**Finding the pressure that gives In2AsP (P-4m2) the density we want**

The question here is at which pressure the density of In2AsP (P-4m2) reaches 5.05 g/cm³, within 0.02 g/cm³. We'll answer it with PBE calculations in VASP. We can only run it at 0, 1, 2 and 4 GPa, so those are the settings to pick from.

We start at 0 GPa and get 4.97 g/cm³. The value so far is too low, and we know that pressure raises the density. That points us to 1 GPa, which gives 5.06 g/cm³. So we're within the tolerance, and that ends the search. For the record, interpolation between the runs puts exactly 5.05 g/cm³ at about 0.89 GPa.